Matching a chosen longitudinal speed of sound among crystals that contain gallium: a worked exercise

There are 10 candidates, all of them crystals that contain gallium. We want one with a longitudinal speed of sound of 4.1 km/s, accurate to 0.1 km/s. The calculations use PET-OMAD-S, run in UPET.

The following table lists the mean atomic mass of each candidate, which is known beforehand.

```
candidate            mean atomic mass (u)
AlGa4P5 (I-4)                        46.1
Hf2AlGa (Cmmm)                      113.4
AlGa2SbAs2 (Pmn2_1)                  73.0
GaIn2S3 (P-3m1)                      65.9
GaIr (Pnma)                         131.0
Al2GaB5N8 (Pm)                       18.1
AlGaIn8As4P6 (P1)                    75.0
GaPt3 (I4/mcm)                      163.7
CaGaSnH (P3m1)                       57.4
ScGaN2 (Cm)                          35.7
```

For crystals that contain gallium, earlier results link the mean atomic mass to the longitudinal speed of sound. A higher mean atomic mass mostly comes with a lower longitudinal speed of sound. The search follows this trend.

Step 1: calculate GaIr. The result is 4.4 km/s.

The last result lies above the target. We pick GaPt3, since its mean atomic mass of 163.7 u is higher. Its result is 4.1 km/s.

The result agrees with the target 4.1 km/s within the tolerance. The search ends with this crystal after two runs.